The task was to find, by calculation with LDA in CP2K 2026.2, the biaxial strain in the (001) plane at which SnSb (rock salt) has a Fermi velocity of 12.76 ×10⁵ m/s within 0.05 ×10⁵ m/s. I should say that runs are possible at 0, +1, +2 and +3 % and at nothing in between.

I started at 0 %, which gave 13.65 ×10⁵ m/s.
Next comes +2 %, with a result of 13.05 ×10⁵ m/s. The reason for this choice is that the first run, at an end of the available settings, gave a value that was too high, which leaves only one side open.
Drawing a straight line through the last two results puts the target at roughly +3.0 %. The closest setting I could use was +3 %, and it gave 12.73 ×10⁵ m/s.
That meets the target within the tolerance, so there was no need to go further. In all, the search used three runs.